Problem: at which biaxial strain in the (001) plane does the in-plane stress of KTaO3 (cubic perovskite) reach −10.07 GPa, to within 0.90 GPa? We answer this with PBE calculations in GPAW 26.7.0. Keep in mind that calculations are available only at -2, -1, +1 and +2 %, so the answer has to be one of these settings.

The calculation at +1 % comes out at 4.39 GPa. So far the result is too high. Recall that more stretching needs more tensile stress. Following that, we try −1 % next and obtain −4.94 GPa. A linear estimate from the last two points puts the target near −2.1 %. We take the closest setting, −2 %, and obtain −10.50 GPa. This is within the tolerance, so the search stops here.